**A search of crystals that contain tantalum for a given density**

Exercise: which of 16 crystals that contain tantalum has a density of 6.4 g/cm³, within 0.4 g/cm³? The density is calculated one candidate at a time with PBE in GPAW. For all candidates, the mean atomic mass is available beforehand:

| candidate | mean atomic mass (u) |
|---|---|
| HfTaSi2Ge2 (C2) | 93.48 |
| TaWCN (Cm) | 97.70 |
| TaSi2C3 (P3m1) | 45.53 |
| TaNbCo4 (F-43m) | 84.93 |
| Hf3TaC4 (Pm-3m) | 95.56 |
| TaNbC (P3m1) | 95.29 |
| Sr2Ta2O7 (Fd-3m) | 59.01 |
| Ta2NbC3 (Immm) | 81.81 |
| BaTaS3 (P6_3/mmc) | 82.89 |
| Ti5TaC4 (P3m1) | 46.83 |
| TaW (I4_1/amd) | 182.39 |
| Ta3NbSiC3 (Immm) | 87.48 |
| TaSi3C4 (P3m1) | 39.16 |
| TaP (NiAs type) | 105.96 |
| Ta2NbSi6 (C222) | 69.26 |
| TaMo (R-3m) | 138.45 |

Among crystals that contain tantalum, a higher mean atomic mass mostly goes with a higher density, according to earlier results. The search uses this rule.

A first calculation, for TaNbC, yields a density of 11.3 g/cm³.

This result is too high. A crystal with a lower mean atomic mass is tried next. That is Ti5TaC4, with a mean atomic mass of 46.83 u. It gives 6.2 g/cm³.

The condition is satisfied, and the search is complete after two runs.